This search finds the biaxial strain in the (001) plane for which the band gap of SrF2 (fluorite) equals 10.217 eV within 0.050 eV. Calculations: G0W0@PBE, ABINIT. Before the calculations, the structures were relaxed with LDA. Calculations exist for -1.5, 0, +1.5 and +3 % and for no other settings.

Starting at 0 % yields 10.547 eV. Above target. With only one run the direction is unclear, so we test −1.5 %, which gives 10.558 eV.

This step moved away from the target. A run at +3 %, on the opposite side, gives 10.090 eV. The linear estimate is about +1.8 %. We use +1.5 %, the nearest setting, and obtain 10.329 eV. The search ends without a match. The target of 10.217 eV falls between the results for +1.5 % and +3 %, but both miss the tolerance. +1.5 % comes closest, at 10.329 eV. Linear interpolation gives about +2.2 % for the target.

Here are all the runs, in the order they were carried out.

\begin{tabular}{lr}
\hline
strain (\%) & band gap (eV) \\
\hline
0 & 10.547 \\
-1.5 & 10.558 \\
3 & 10.090 \\
1.5 & 10.329 \\
\hline
\end{tabular}